Which of 9 crystals of space group R-3m has a band gap of 1.03 eV, within 0.10 eV? Candidates were calculated one at a time with PBEsol in VASP. For each candidate the formation energy was known from earlier calculations, as listed in the following table.

```
candidate   formation energy (eV/atom)
Na4LiF5                        -2.7430
Ca2AuBrO2                      -2.1308
Mo4Se3                          0.0493
LiAg3H4F8                      -1.5362
Y2Zn17                         -0.2592
Hf4WSi5                        -0.3924
SnPbTe2                        -0.3301
GePb4                           0.3240
Sc2AlGa2N5                     -1.1437
```

Among crystals of space group R-3m, earlier results had shown that the band gap was mostly smaller where the formation energy was higher. The candidates were picked with this in mind. The first candidate was GePb4, with a band gap of 0.00 eV. The result was too low. Next came Y2Zn17, with a lower formation energy of -0.2592 eV/atom, which gave 0.00 eV. Since the value fell short of the target, Hf4WSi5, with its lower formation energy of -0.3924 eV/atom, was taken next, giving 0.00 eV. Being too low, the result pointed to a lower formation energy. Sc2AlGa2N5 (-1.1437 eV/atom) was calculated next and gave 1.08 eV. Target met: Sc2AlGa2N5, with 1.08 eV, after four runs.